## Selecting from crystals that contain silicon by effective electron mass

There are 14 candidates, all of them crystals that contain silicon. We want one with an effective electron mass of 0.688 mₑ, accurate to 0.020 mₑ. The calculations use LDA, run in GPAW. We already know the minimum direct gap for every candidate from earlier calculations. They are collected in the following table.

```
candidate  structure  minimum direct gap (eV)
SiGeSn2N4     Pmc2_1                      1.2
SiSnC2         P-6m2                      0.7
Si5SnC6         P3m1                      2.4
SiGeSn2O8       Cmm2                      1.8
Si2SnO6           C2                      3.6
SiSe2         P6_222                      0.9
Hf2SiGeO8       C2/m                      1.6
Si3N4           P31c                      4.6
TiSi7C8         P3m1                      1.4
Si7PbC8        F-43m                      1.6
SiPbC2         P-4m2                      1.3
SnSiO4           I-4                      3.7
HfSiN2O           Cc                      3.6
Si7GeC8        F-43m                      1.4
```

We can use a trend found in earlier results for crystals that contain silicon. In these crystals, the effective electron mass is mostly larger where the minimum direct gap is larger. That guides our choice. First we take Si5SnC6. Its effective electron mass is 0.448 mₑ. That value is too low. A larger minimum direct gap should help, so we try Si2SnO6 (3.6 eV). The result is 0.547 mₑ. The result falls short of the target. The next candidate should have a larger minimum direct gap. We take Si3N4, whose minimum direct gap is 4.6 eV, and obtain 0.695 mₑ. The value 0.695 mₑ for Si3N4 lies within the tolerance. So Si3N4 is the answer, found after three runs.